Locating the strain along [110] under uniaxial stress that gives ZnSe (zinc blende) a chosen band gap

This brief seeks the strain along [110] under uniaxial stress that brings the band gap of ZnSe (zinc blende) to 1.80 eV within 0.01 eV, using r2SCAN in the unnamed plane-wave code. Calculations are restricted to 0, +0.75, +1.5 and +2.25 %, with no values in between.

The search starts at 0 %, which gives 1.87 eV. Too high at the first, end-of-range setting. That leaves settings on one side only. The next, +0.75 %, gives 1.83 eV. From the last two runs, a linear estimate places the target at roughly +1.31 %. The run at +1.5 %, the nearest setting, yields 1.80 eV. This is within the tolerance, so the search ends.